## Crystals that contain indium: locating a crystal with a chosen effective hole mass

Target: an effective hole mass of 0.78 mₑ, within 0.02 mₑ. Candidates: 13 crystals that contain indium. Method: r2SCAN in the unnamed code, one candidate per run. The minimum direct gap of the candidates, from earlier calculations, is listed below.

```
candidate	minimum direct gap (eV)
Y3Sc2InN6 (C2/m)	1.10
AlIn6As7 (Cm)	0.37
In2Pb3O5F2 (I4/mmm)	2.62
Y3Ga2InN6 (P3m1)	1.24
In5BN6 (P31m)	0.42
MgInAsSe (R3m)	1.03
ScInN2 (P-3m1)	1.43
Sc3InN4 (R-3m)	2.03
Al3In3SbAs3P2 (P31m)	1.20
YSc5In2N8 (R3m)	1.67
AlIn3P4 (P-43m)	1.69
InAlN2 (P-3m1)	1.89
AlIn5AsP5 (P3m1)	0.94
```

Among crystals that contain indium, those with a larger minimum direct gap mostly have a larger effective hole mass, according to earlier results. The search uses this trend. We start with Sc3InN4. It gives 0.41 mₑ. Since the value is too low, we try In2Pb3O5F2. Its minimum direct gap of 2.62 eV is larger. The result is 0.78 mₑ. The tolerance is met. The search is complete after two runs.